# A numerical search through crystals that contain hydrogen for a wanted minimum direct gap

Using VASP 6.6.1 with PBEsol, I determine which of 9 crystals that contain hydrogen has a minimum direct gap of 1.423 eV, to within 0.100 eV, by calculating one candidate after another.

Earlier calculations give the following formation energy for the candidates.

```
candidate      structure  formation energy (eV/atom)
K2CdH4            I4/mmm                      −0.130
BaTlSiH             P3m1                      −0.248
Na2AsPH8O10           Pm                      −1.507
MgFePbH6           F-43m                      −0.048
K2CaH4            I4/mmm                      −0.345
Zn2SiH2O5           Imm2                      −1.795
LaYH2O4               Pm                      −2.707
YScAg2H8             I-4                      −0.272
Sr4AlGa3Si4H4       P3m1                      −0.468
```

Among crystals that contain hydrogen, a higher formation energy has mostly gone with a smaller minimum direct gap in earlier results. I let this guide my choice.

Run 1: MgFePbH6, with a minimum direct gap of 0.572 eV. Too low. The next candidate has a lower formation energy: Sr4AlGa3Si4H4 (−0.468 eV/atom). The result is 0.980 eV. Since the result falls short of the target, I choose Na2AsPH8O10, with a lower formation energy of −1.507 eV/atom. It yields 4.325 eV. Outcome: no crystal found. The window for the formation energy set by the results and the search rule runs from −1.507 eV/atom to −0.468 eV/atom, and I have no untried candidate inside it. Closest result: Sr4AlGa3Si4H4, 0.980 eV.